For GaAlAs2 (P-4m2), the strain along [001] under uniaxial stress that brings the minimum direct gap to 1.728 eV within 0.020 eV was sought through calculations with G0W0@PBE in VASP 6.6.1. Before the present calculations, all structures had been relaxed using PBEsol. Runs are restricted to the settings -3.6, -2.4, -1.2 and 0 %.

The first run, at 0 %, gave 1.946 eV. With the first run placed at the end of the range and its value found to be too high, the settings on one side were excluded. The calculation at -1.2 % followed and gave 1.871 eV.

A straight line through the last two runs reaches the target at about -3.5 %. The nearest available setting, -3.6 %, gave 1.661 eV. A linear estimate from the last two runs places the target near -2.8 %. The run was made at -2.4 %, the closest setting available, and gave 1.765 eV. No setting was found to meet the target. Results for -3.6 % and -2.4 %, which are adjacent among the available settings, enclose 1.728 eV, yet both lie outside the tolerance. Linear interpolation places the target near -2.8 %. The closest result, 1.765 eV, was obtained for -2.4 %.